**Finding the biaxial strain in the (0001) plane that gives Zn2SeS (P3m1) a chosen mean nearest-neighbour distance**

Here the biaxial strain in the (0001) plane serves as the setting to be tuned. The goal is a mean nearest-neighbour distance of 2.404 Å for Zn2SeS (P3m1), within 0.001 Å, as calculated with SevenNet-0 in SevenNet. The calculations are available only at the following settings: 0, +1, +2 and +3 %.

The initial setting is 0 %. It gives 2.398 Å. It is known that stretching a crystal usually moves its atoms apart. With the current value too low, this fixes the side on which the next setting lies. The run at +2 % gave 2.411 Å. A linear estimate puts the target at roughly +0.9 %. The nearest setting, +1 %, gives 2.404 Å. This result lies within the tolerance, so the search ends here.